The question is at which thickness of a film with (110) faces the mean nearest-neighbour distance of GaSb (zinc blende) comes to 2.6469 Å to within 0.0020 Å. It is answered by calculations with PBE in VASP. Calculations can be carried out at the following settings only: 4.4, 8.8, 13.2 and 17.6 Å.

At 13.2 Å the first result is 2.6805 Å. With the result above the target and only one point available, a probe at 17.6 Å follows and yields 2.6817 Å.

Wrong direction. A run on the opposite side, at 8.8 Å, returns 2.6788 Å. The step went in the right direction but not far enough, so the next run is at 4.4 Å, further on. It gives 2.6466 Å. This meets the target of 2.6469 Å within the tolerance, and the search stops here.